## Determination of the biaxial strain in the (110) plane at which W3MoO12 (I4mm) attains a prescribed strain normal to the plane

The aim is to find the biaxial strain in the (110) plane that brings the strain normal to the plane of W3MoO12 (I4mm) to -0.704 %, within 0.100 %. This is done by a sequence of calculations with PET-MAD-S 1.6 in UPET. The settings open to calculation are restricted to -2, -1, +1 and +2 %.

At -2 %, the first run yields 1.599 %. The value obtained so far is too high. Since a crystal that is stretched in a plane usually gets thinner across it, the next run is made at -1 %, which gives 0.774 %. A linear estimate from the last two runs places the target at about +0.8 %. The run is therefore made at +1 %, the nearest available setting, and yields -0.722 %. The deviation from the target of -0.704 % is within the tolerance, so the search stops here, after three runs in all.

For reference, the runs are summarised below in the sequence in which they were made.

| strain (%) | normal strain (%) |
|---|---|
| -2 | 1.599 |
| -1 | 0.774 |
| 1 | -0.722 |